Which of the crystals of space group P4/mmm has the wanted Young's modulus?

The task is to find which of 11 crystals of space group P4/mmm has a Young's modulus of 115.9 GPa, within 7.0 GPa. For this, the Young's modulus of one candidate after another is calculated with MACE-MPA-0, using MACE 0.3.16.

Before the search is started, the known values of volume per atom for the candidates are listed, taken from earlier calculations.

```
candidate	volume per atom (Å³)
ZrNbRu2	16.90
LaTi2AuO6	12.04
Sr2CaPbO	26.53
Hf2Co4SiGe	13.41
Co3Pt2Mo5	13.96
Nb2PtRu	16.55
Mg5ZnO6	9.75
La2Al8Mo	20.94
Ge3PbTeSe3	26.02
Ca2TiSnO6	12.61
MnCo2Ni2CuPt2	12.78
```

From earlier results it is known that, for crystals of space group P4/mmm, the Young's modulus is mostly lower when the volume per atom is larger. This rule, which is limited to crystals of space group P4/mmm, is followed here.

A value of 172.4 GPa is obtained for Nb2PtRu, the first candidate. A larger volume per atom should bring the value down, so La2Al8Mo is chosen, with 20.94 Å³. Its result is 119.1 GPa. This crystal is therefore the one that was looked for, and the search is complete.